Out of 9 crystals that contain niobium, we want the one with a density of states near the Fermi level of 0.595 states/eV per atom, give or take 0.020 states/eV per atom. Each candidate gets its own PBEsol run in VASP 6.6.1.

First, the mean nearest-neighbour distance of each candidate. These come from earlier calculations.

```
candidate   structure  mean nearest-neighbour distance (Å)
Sc2TiNbAg4       Pmm2                                2.853
ZrTi2NbSi4         Pm                                2.503
Nb3Rh           Pm-3n                                2.628
Zr2TaNbSi4       P2/m                                2.585
NbSi2          P6_422                                2.571
NbSiGeC          P3m1                                2.082
ZrNbSi4          Amm2                                2.539
NbAl2Ni         I-4m2                                2.668
NbW3             Cmmm                                2.727
```

Earlier results on crystals that contain niobium tell us something. Mean nearest-neighbour distances and densities of states near the Fermi level mostly rise together there. A larger mean nearest-neighbour distance points to a higher density of states near the Fermi level. That guides the search.

We start with Sc2TiNbAg4. Its density of states near the Fermi level comes out at 1.072 states/eV per atom. Too high. So next we want a smaller mean nearest-neighbour distance. That's ZrTi2NbSi4, at 2.503 Å. It gives 0.451 states/eV per atom. A linear estimate from the last two results says: mean nearest-neighbour distance near 2.584 Å. The nearest candidate left is Zr2TaNbSi4, with 2.585 Å. Result: 0.584 states/eV per atom. So this is the crystal we were looking for.